For Zn5Hg2TeS6 (R3m), the mean nearest-neighbour distance is to be brought to 2.3890 Å, within 0.0010 Å, by varying the biaxial strain in the (0001) plane. Calculations with PBEsol in Quantum ESPRESSO 7.5 supply the values. No setting other than -2, -1, 0, +1 and +2 % is available for a run.

Run one is made at 0 % and gives 2.3775 Å.
It is established that stretching a crystal usually moves its atoms apart. With the value so far too low, the search continues at +1 %. The result is 2.3831 Å.
A straight line through the last two runs reaches the target at about +2.1 %. The nearest available setting is +2 %, which gives 2.3889 Å.
The target was 2.3890 Å. This result is within the tolerance, so no further run is needed.